At which share of Sr replaced by Ca does the volume per atom of Sr2HfSnO6 (I4/m) reach 13.8 Å³, within 0.1 Å³? Calculations with MACE-MPA-0 in MACE 0.3.16 answer this question. For this search, the permitted settings are 0, 25, 50, 75 and 100 % and no others.

The search begins at 100 %, which gives 13.1 Å³. A value that is too low, from a first run at an extreme setting, leaves settings on one side only. Next in line was 50 %, which gave 13.4 Å³. At 25 %, beyond the last setting in the same direction, the result is 13.6 Å³. Still short of the target after a step in the right direction, the search moves on to 0 %, which gives 13.8 Å³. With this, the search is complete after four runs.

For reference, the complete set of runs is tabulated here in chronological order.

```
share replaced (%)  volume per atom (Å³)
100                                 13.1
50                                  13.4
25                                  13.6
0                                   13.8
```